The mean nearest-neighbour distance of LaNiBP (P4/nmm) as a function of the thickness of a film with (100) faces

To determine the thickness of a film with (100) faces at which LaNiBP (P4/nmm) attains a mean nearest-neighbour distance of 2.166 Å, within 0.001 Å, a series of MACE-MPA-0 calculations was carried out in MACE 0.3.16. Only the settings 6, 8.1, 10.1 and 12.1 Å can be examined, as the runs are restricted to these values.

The search begins at 10.1 Å, where the value is 2.175 Å.
Since the value exceeds the target and one run gives no indication of direction, the next calculation is placed at 8.1 Å, yielding 2.165 Å.
This is close enough to the target of 2.166 Å, and the search ended after two runs.